We want the strain along [0001] under uniaxial stress that brings the uniaxial stress of NbAl10W (R-3) to -3.53 GPa, with a tolerance of 0.40 GPa. To find it, we run calculations with PET-OMat-S in UPET at several settings. For this exercise, a calculation can be done at -2, -1, +1 and +2 %, but not in between or beyond these values.

The first run, at -1 %, gives -1.86 GPa.

So far the result is too high. Here it helps that more stretching needs more tensile stress. Following that, we move to -2 %, which gives -3.74 GPa.

This meets the target of -3.53 GPa within the tolerance, which took two runs in all.

If we interpolate between the runs, the value -3.53 GPa itself lies at about -1.89 %.